## Adjusting the lattice parameter c of GaIn2As3 (Cmcm) by varying the pressure

Which pressure brings the lattice parameter c of GaIn2As3 (Cmcm) to 5.64 Å, within 0.01 Å, was established by successive PBEsol calculations with VASP. Only the settings 0, 1, 2, 3 and 4 GPa can be examined, as the runs are restricted to these values.

The value obtained at 2 GPa, the starting point, is 5.61 Å.

It is known that pressure usually shortens the lattice parameters. As the result so far was too low, the search continued with 0 GPa, yielding 5.69 Å.

A straight line through the last two results reaches the target at about 1.3 GPa. The nearest available setting is 1 GPa, which gives 5.65 Å.

This is close enough to the target of 5.64 Å, and the search ended after three runs.